At which share of Te replaced by Se does the lattice parameter b of BiSb3Te6 (single layer) reach 7.4373 Å, within 0.0200 Å? We answer this with calculations using PET-OMAD-S in UPET 0.3.1. The calculations can be done only at 0, 16.7, 66.7, 83.3 and 100 %.

We begin with 16.7 %. This gives 7.3500 Å.

The value falls short of the target. A second run is needed to see the trend. At 66.7 % we get 7.1088 Å.

The result moved away from the target. We therefore try 0 %, in the other direction. The result is 7.4272 Å.

The value lies within the tolerance. We stop after three runs.